### Searching zinc-doped crystals that contain phosphorus for a wanted value of maximum gap near the Fermi level

The target was a maximum gap near the Fermi level of 1.528 eV, with a tolerance of 0.030 eV, and the candidates were 12 zinc-doped crystals that contain phosphorus. Each run used r2SCAN in the unnamed plane-wave code and covered a single candidate. From earlier calculations, the change in volume per atom was available for all candidates, as shown here.

```
candidate   crystal structure                                                             defect  change in volume (%)
GaIn3AsP3                  Cm                                         Zn-doped, cell of 32 atoms                  −1.7
AlGaIn2P4                  Cm  Zn-doped, −2% biaxial strain in the (001) plane, cell of 32 atoms                   0.2
AlInP2                    R3m                                         Zn-doped, cell of 52 atoms                  −1.1
GaIn4P5                   R3m                                         Zn-doped, cell of 30 atoms                  −1.9
AlGa3As2P2                 Cm                                         Zn-doped, cell of 32 atoms                  −0.3
AlGaInP3                 P3m1                                         Zn-doped, cell of 24 atoms                  −0.6
GaInAsP                    Cm                                         Zn-doped, cell of 36 atoms                  −1.6
GaInP2                 Pmn2_1                                         Zn-doped, cell of 32 atoms                  −0.3
Al5Ga3AsP7                R3m                                         Zn-doped, cell of 48 atoms                  −0.1
BP                   wurtzite                                         Zn-doped, cell of 72 atoms                   1.5
In7As6P                    R3                                         Zn-doped, cell of 28 atoms                  −1.8
Al5As2P3                I-4m2                                         Zn-doped, cell of 50 atoms                  −0.1
```

The choice was guided by earlier results for zinc-doped crystals that contain phosphorus: among them, a larger change in volume per atom mostly came with a larger maximum gap near the Fermi level.

1. The search started with Zn-doped AlGaIn2P4. Its maximum gap near the Fermi level was 1.633 eV.
2. Being too high, the result led to the choice of Zn-doped Al5Ga3AsP7, a crystal with a smaller change in volume per atom of −0.1 %, which yielded 1.536 eV.

With the value inside the tolerance around the target of 1.528 eV, this crystal was the answer, found after two runs.